**Dependence of the mean nearest-neighbour distance of ZnS (P6_3mc) on biaxial strain in the (11-20) plane**

The aim was to find the biaxial strain in the (11-20) plane for which the mean nearest-neighbour distance of ZnS (P6_3mc) equals 2.3391 Å within 0.0010 Å. All runs used r2SCAN in the unnamed plane-wave code. Calculations are available only at the following settings: -0.8, 0, +0.8 and +1.6 %.

At 0 %, the calculation gives 2.3333 Å.

It is known that stretching a crystal usually moves its atoms apart. As the value so far was too low, the search moved to +0.8 %, where the result was 2.3385 Å.

This agrees with the target of 2.3391 Å within the tolerance, and the search ends after two runs.